Thickness of a film with (110) faces required for a target electron affinity in MgSiN2 (I-42d)

The thickness of a film with (110) faces at which the electron affinity of MgSiN2 (I-42d) reaches 2.295 eV, within 0.020 eV, is sought by calculations with PBE0@PBE in GPAW. The crystal structures had been relaxed beforehand with PBEsol. No settings other than 4.9, 6.5, 8.1 and 9.8 Å can be used for runs.

The initial calculation is performed at 9.8 Å and yields 1.965 eV.

8.1 Å was chosen next and gave 2.053 eV. It was selected because the first run, made at an extreme setting, gave a value that was too low, which leaves only the settings on one side.

As the last step fell short, the search continues in the same direction at 6.5 Å, where 2.151 eV is found.

The change was in the right direction but too small. A further step to 4.9 Å is made and gives 2.300 eV.

The target of 2.295 eV is thereby met within the tolerance. No further runs are needed.

The table below lists every run described above, in the order performed.

| thickness (Å) | electron affinity (eV) |
|---|---|
| 9.8 | 1.965 |
| 8.1 | 2.053 |
| 6.5 | 2.151 |
| 4.9 | 2.300 |